## Finding the pressure that gives H4SeCN2 (Pmc2_1) a chosen volume per atom

Task: find the pressure at which H4SeCN2 (Pmc2_1) has a volume per atom of 10.4 Å³, give or take 0.1 Å³. Each run uses rVV10 in the unnamed code. The available settings are 0, 1, 2 and 3 GPa. No others can be run.

Run one, at 1 GPa, returns 11.0 Å³.
The current value is too high. It is known that pressure lowers the volume per atom. This points towards 2 GPa, which gives 10.4 Å³.
That lies within the tolerance. The search is complete after two runs.